# Crystals that contain silver screened for a target elastic constant C13

This search covers 13 crystals that contain silver. The goal is an elastic constant C13 of 74.9 GPa, within 2.0 GPa. Candidates are calculated one at a time with PET-MAD-S 1.6 in UPET.

Earlier calculations give the formation energy of every candidate. These values are listed below.

```
candidate   structure  formation energy (eV/atom)
Ag2ClF         P4/mmm                     -0.8661
La2MgTlAg4     P4/mmm                     -0.2716
HfAgGe         I4/mmm                     -0.4233
AgAu3PtIr        P4mm                      0.1225
Cu2AgSbS4       I-42m                     -0.2893
CdAg2SiS4       I-42m                     -0.5846
BeAg2GeS4         I-4                     -0.5660
Cs2YAgCl6      P4/mmm                     -2.1309
Al3Cu4Ag3        P3m1                      0.0128
Al2CuAg          P3m1                      0.0031
AgAuPd2Sn        P3m1                     -0.1732
Li4AgBr5       I4/mmm                     -1.5791
Y3Ag3SiPb2      P-62m                     -0.5308
```

For crystals that contain silver, earlier results link two properties. A higher formation energy mostly comes with a higher elastic constant C13. We pick candidates with this in mind.

We begin with Ag2ClF, which gives 44.1 GPa. We are below the target. Next is AgAuPd2Sn, with a higher formation energy of -0.1732 eV/atom. Its result is 74.1 GPa. The tolerance is met. We have found the crystal we were looking for.